Finding the biaxial strain in the (001) plane at which W4Se5S3 (Pm) has the desired band gap

To find the biaxial strain in the (001) plane at which W4Se5S3 (Pm) has a band gap of 0.948 eV (within 0.010 eV), I ran LDA calculations in SIESTA 5.4.2. Before these calculations, the structures had been relaxed with r2SCAN+D3(BJ). We can run the calculations at -1.6, -0.8, 0, +0.8 and +1.6 % and at no other setting.

The first run is at +1.6 % and gives 0.682 eV. The opening run was at the limit of the settings and gave too low a value. All other settings are therefore on the same side, and +0.8 % came next. It returned 0.843 eV. A straight line through the last two runs reaches the target at about +0.28 %. The nearest available setting is 0 %, which gives 0.925 eV. That moved toward the target without reaching it, so the next run is at -1.6 %. It gives 0.982 eV. A linear estimate from the last two points puts the target near -0.65 %. The closest setting that can be run is -0.8 %, and it gives 0.953 eV. With this result inside the tolerance, the search is complete after five runs.